This section searches 9 crystals of space group Fm-3m for a formation energy of -2.532 eV/atom, within 0.070 eV/atom. Calculations are done individually with SevenNet 0.13.0, using SevenNet-0. The mean atomic mass of each candidate is already known and is listed below.

```
candidate   mean atomic mass (u)
AgW3                      164.85
SrHfRu2O6                  56.42
NaSbF6                     32.34
LaYTi2O6                   41.95
SrTi2SnO6                  39.81
CaTi2SnO6                  35.05
Zr3SnO4F6                  40.74
BaTi2SnO6                  44.78
Cs2AgAsCl6                 66.13
```

For crystals of space group Fm-3m, earlier results indicate that a higher mean atomic mass mostly goes with a higher formation energy. The next candidate is chosen on this basis.

First run: AgW3, with a formation energy of 0.501 eV/atom. Above target. Next is SrHfRu2O6, with a lower mean atomic mass (56.42 u). Result: -1.391 eV/atom. Since the value is above the target, NaSbF6 is chosen next for its lower mean atomic mass of 32.34 u. It yields -2.504 eV/atom. The result matches the target, which identifies this crystal as the one sought and ends the search.